Among 14 crystals that contain aluminium, the aim is one with a formation energy of -1.00 eV/atom, give or take 0.08 eV/atom. The formation energy is calculated with SevenNet-l3i5 in SevenNet 0.13.0 for one candidate after another.

Previous calculations supply the mean nearest-neighbour distance for all of the candidates, collected here.

```
candidate           mean nearest-neighbour distance (Å)
AlInCu2S4 (I-4)                                  2.3242
TiAlBi2O6 (P4/mmm)                               2.0747
Sc3AlIn2N6 (Pmm2)                                2.2226
ScAlGaInO6 (R3)                                  1.9689
AlInHgSe2O2 (C2)                                 2.1217
AlGaBi2 (P3m1)                                   2.7850
AlInBiP (P3m1)                                   2.5415
NbAl5CuW (P4/mmm)                                2.6830
Al8AsP7 (P3m1)                                   2.3843
AlMo6Si (Pm-3)                                   2.5333
AlIn2B3N6 (P31m)                                 1.6889
AlCuO2 (P6_3/mmc)                                1.8917
Al5GaAs6 (Pm)                                    2.4839
AlIn3Sb2P2 (R3m)                                 2.6468
```

Previous results offer a hint for crystals that contain aluminium: where the mean nearest-neighbour distance is larger, the formation energy is mostly higher too. Starting with AlCuO2, the calculation gives -2.08 eV/atom. Below the target, then. Next in line is AlInCu2S4, chosen for its larger mean nearest-neighbour distance of 2.3242 Å, and it gives -0.66 eV/atom. The last two points suggest, along a straight line, a mean nearest-neighbour distance near 2.2206 Å. Among those left, Sc3AlIn2N6 is closest at 2.2226 Å, and its result is -0.99 eV/atom. That matches the target of -1.00 eV/atom, so this crystal is the one sought.